Among 13 crystals of three elements, one with a maximum zone-centre phonon frequency without LO shift of 394.4 cm⁻¹ is sought, within 30.0 cm⁻¹. The candidates are calculated one by one with SevenNet-0 in SevenNet 0.13.0.

Each candidate has a known mean atomic mass. These values are listed here.

| candidate | structure | mean atomic mass (u) |
|---|---|---|
| MgInBi | P4/nmm | 116.03 |
| Co2CuPd | P4mm | 71.96 |
| NbCo4W | F-43m | 85.41 |
| Ta2VN3 | Amm2 | 75.81 |
| NiIr3Si4 | Pm | 93.46 |
| Ni4PtSi10 | R-3m | 47.38 |
| VBO4 | Cmmm | 20.96 |
| SrPb2F6 | I4/mmm | 68.45 |
| HfTi4N4 | I4/m | 47.33 |
| AlB5Sb6 | Cm | 67.63 |
| HgPb2F6 | I4/mmm | 81.00 |
| NbBiO4 | P-4m2 | 60.98 |
| SnSiO4 | C222_1 | 35.13 |

Earlier results for crystals of three elements show a trend. Those with a higher mean atomic mass mostly have a lower maximum zone-centre phonon frequency without LO shift. This trend guides the choice of candidates.

1. Candidate one is HfTi4N4. Its calculated maximum zone-centre phonon frequency without LO shift is 512.9 cm⁻¹.
2. This lies above the target. Next is NbBiO4, whose mean atomic mass is higher, at 60.98 u. Its result is 598.0 cm⁻¹.
3. The result for NbBiO4 moved away from the target, against the rule of thumb. So the mean atomic mass is not all that counts. The search goes on. Since the value exceeds the target, HgPb2F6 was taken next because of its higher mean atomic mass of 81.00 u. The result is 384.1 cm⁻¹.

The search is complete after three runs. This crystal meets the target.